Finding the pressure that sets the mean nearest-neighbour distance of SbAsTe2Se (C2)

We look for the pressure at which SbAsTe2Se (C2) has a mean nearest-neighbour distance of 2.6338 Å. A deviation of up to 0.0009 Å is accepted. Each run is a PBEsol calculation with VASP. Only the settings 0, 1, 2, 3 and 4 GPa are available for runs.

Starting point: 2 GPa. This gives 2.6299 Å.

The result lies below the target. A second run at 3 GPa should show the direction. It gives 2.6335 Å. The target is met at 3 GPa, which gives 2.6335 Å. The search took two runs.